**Searching among crystals of space group C2/m that contain carbon for a given density**

In this exercise, the density of 15 crystals of space group C2/m that contain carbon is calculated candidate by candidate with PBEsol in VASP 6.6.1, until one is found at 9.613 g/cm³ within 0.300 g/cm³. The mean atomic mass of each candidate is already known and is listed below.

```
candidate    mean atomic mass (u)
Hf2CN                          96
ZrHfNb4C2N4                    60
HfNb2MoC4                      64
TiNb4CN4                       49
Ti2V2CN                        37
Nb8CN7                         53
SrC2                           37
TaV2WC4                        64
CeCO                           56
Ti6CN5                         31
Ta2Nb3C5                       70
Y2Re4Si2BC                    100
TiTa5C6                        85
Ti2Ta2Nb2C3                    75
HfTi2MoC4                      52
```

Among crystals of space group C2/m that contain carbon, a higher mean atomic mass has mostly gone together with a higher density in earlier results. We use this tendency to choose among the candidates.

1. We begin with ZrHfNb4C2N4, for which the calculation gives 9.017 g/cm³.
2. This is too low, so a crystal with a higher mean atomic mass is taken next: HfNb2MoC4, with a mean atomic mass of 64 u. It gives 9.559 g/cm³.

The value is within the tolerance of the target, and this crystal is the one sought.